### A wanted volume per atom for CdSnPb2Se4 (R3m) by adjusting the strain along [0001] under uniaxial stress

The question is which strain along [0001] under uniaxial stress gives CdSnPb2Se4 (R3m) a volume per atom of 27.386 Å³, with a tolerance of 0.010 Å³. r2SCAN calculations in the unnamed plane-wave code settle it. Runs are restricted to -1.6, -0.8, 0, +0.8 and +1.6 %, and the search is confined to these settings.

First, 0 %: the run gives 27.232 Å³.

It is known that stretching a crystal usually gives it more volume. Because the current value is too low, the next run used +1.6 % and obtained 27.380 Å³. That result is within the tolerance, and the search stops after two runs.